In this exercise we ask at which biaxial strain in the (001) plane the minimum direct gap of NaLi2CuO2 (I4mm) reaches 2.89 eV, within 0.01 eV. We answer the question with LDA calculations in Quantum ESPRESSO. All calculations start from structures that were relaxed with PBEsol in a previous step. The set of possible settings is fixed: runs can be made at -3, -1.5, 0, +1.5 and +3 %, but not at any other value.

At 0 %, where we start, the calculation gives 2.81 eV.

The value lies below the target. Since one run does not show the direction, we try -3 % next, which gives 2.89 eV.

This result is within the tolerance, which completes the search.